The biaxial strain in the (10-10) plane is sought at which TiVCrN3 (P3m1) has a strain normal to the plane of -0.72 % (tolerance 0.10 %). Runs are done with PBE in VASP 6.6.1. The search is confined to -1.6, -0.8, +0.8 and +1.6 %, since runs are possible at these settings only.

Run 1 at -0.8 %: 0.55 %.

The result so far is too high, and a crystal that is stretched in a plane usually gets thinner across it. On that basis the search continues with +1.6 %, which returns -1.02 %.

A straight line through the last two runs reaches the target at about +1.14 %. The nearest available setting, +0.8 %, gives -0.52 %.

Outcome: no setting found. The results for the neighbouring settings +0.8 % and +1.6 % enclose the target, -0.72 %, but each lies outside the tolerance. Of the two, +0.8 % comes closest with -0.52 %, and interpolating linearly gives the target at roughly +1.12 %.